**Finding the pressure that gives H3C4S3N (P2_1/c) the wanted effective hole mass**

The question here is what pressure brings the effective hole mass of H3C4S3N (P2_1/c) to 0.959 mₑ, to within 0.007 mₑ. Calculations with r2SCAN+D3(BJ) in the unnamed plane-wave code answer it. The runs are limited to the following settings: 0, 0.5, 1 and 2 GPa.

The first calculation, at 0 GPa, gives 1.041 mₑ. First run: an extreme setting, and the value is too high. There is nothing further out in that direction, so the search moves the other way. 1 GPa gives 0.961 mₑ. Good enough. The search ends here, after two runs in total.